## Finding the strain along [010] under uniaxial stress at which TaMoN2 (Imm2) reaches a given density

We want to find the strain along [010] under uniaxial stress that brings the density of TaMoN2 (Imm2) to 12.25 g/cm³, with a tolerance of 0.01 g/cm³, using PET-OMAD-S calculations in UPET. Runs are available only at -2.4, -1.2, 0, +1.2 and +2.4 %, and no intermediate settings may be used.

The first run, at 0 %, gives 12.38 g/cm³.

So far the value is too high. Since stretching a crystal usually lowers its density, the next setting should lie on the side that corrects this, and we therefore try +2.4 %, which gives 12.25 g/cm³.

Since this is close enough to the target of 12.25 g/cm³, no further runs are needed.